The task is to find a crystal with an ionisation energy of 4.46 eV, within 0.06 eV, among 12 films with (11-20) faces. Calculations run one by one with PBE in SIESTA 5.4.2. For each candidate, the band gap is already known from earlier calculations. The values are:

| candidate | crystal structure | film | band gap (eV) |
|---|---|---|---|
| YAlO3(11-20) | R-3c | 8.0 Å | 3.92 |
| InCuSeS(11-20) | R3m | 6.0 Å | 0.39 |
| Al3GaSb2P2(11-20) | R3m | 8.3 Å | 0.95 |
| PtTeS(11-20) | P3m1 | 3.8 Å | 0.67 |
| MgSnAs2(11-20) | R3m | 4.3 Å | 1.25 |
| GaInN2(11-20) | – | 7 Å, Ga at the surface | 0.99 |
| Ga3In2As5(11-20) | R3m | 8.4 Å | 1.09 |
| SnGeSiC(11-20) | P3m1 | 7.5 Å | 0.21 |
| Ga3AsPN(11-20) | P3m1 | 7.5 Å | 1.05 |
| Zn2SeS(11-20) | P3m1 | 5.9 Å | 2.65 |
| Al2InN3(11-20) | P3m1 | 9.8 Å | 1.19 |
| CsNaCl2(11-20) | R-3m | 8.9 Å | 4.66 |

Guide for this search: among films with (11-20) faces, those with a larger band gap mostly have a higher ionisation energy. This comes from earlier results.

YAlO3(11-20) is calculated first. It gives 6.30 eV. The value is too high, so the search moves to a smaller band gap. InCuSeS(11-20) has 0.39 eV, and its result is 4.86 eV. That is too high. Next comes a crystal with a smaller band gap: SnGeSiC(11-20), at 0.21 eV. It gives 4.47 eV. This crystal fits. The search is complete after three runs.